Which strain along [010] under uniaxial stress gives NiPtSi2 (Pmn2_1) the wanted volume per atom

Here is how I found the strain along [010] under uniaxial stress at which NiPtSi2 (Pmn2_1) has a volume per atom of 13.628 Å³, to within 0.010 Å³. All runs were done with vdW-DF-cx in SIESTA 5.4.2. Runs are possible only at -3, -1.5, 0, +1.5 and +3 %, so that is the set of settings to choose from.

I started at 0 % and got 13.729 Å³.

The value so far was too high, and since stretching a crystal usually gives it more volume, the next setting had to lie on the side that corrects this. I chose -3 %, which gave 13.593 Å³.

The results at -3 % and 0 % lie on either side of the target, so I ran -1.5 %, which sits between them. It came out at 13.655 Å³.

No setting reached the target in the end. -3 % and -1.5 % are neighbours among the available settings, and 13.628 Å³ lies between their results, yet neither result falls within the tolerance. The closer of the two is -1.5 %, with 13.655 Å³, and a straight line between them reaches the target at about -2.2 %.